# Target density within crystals that contain niobium

Which of 11 crystals that contain niobium has a density of 9.35 g/cm³, within 0.20 g/cm³? The density is calculated with rSCAN in VASP 6.6.1, one candidate at a time.

The table gives the known mean atomic mass for every candidate.

```
candidate     structure  mean atomic mass (u)
TaNbRu2          P4/mmm                119.00
Nb4WC2N3          P-6m2                 62.15
NbCoRu2          P4/mmm                 88.49
NbMoCN               C2                 53.72
ScNbO4             P2/c                 33.64
NbW4MoSi8Ge4       Amm2                 79.97
NbW2Si5Ge          I4mm                 74.85
TaNbN2            P-6m2                 75.47
TaNb3P4            Pmmm                 72.95
TaNb3N4            Pmmm                 64.46
Nb3Ga             Pm-3n                 87.11
```

Earlier results for crystals that contain niobium show that those with a higher mean atomic mass mostly have a higher density. This guides the choice here.

The search starts with TaNb3N4, which gives 10.03 g/cm³. Too high. Next comes NbMoCN, with a lower mean atomic mass of 53.72 u, giving 8.40 g/cm³. A linear estimate gives a mean atomic mass of about 59.98 u. The closest remaining candidate is Nb4WC2N3, at 62.15 u, with 9.37 g/cm³. This crystal is the one looked for, found after three runs.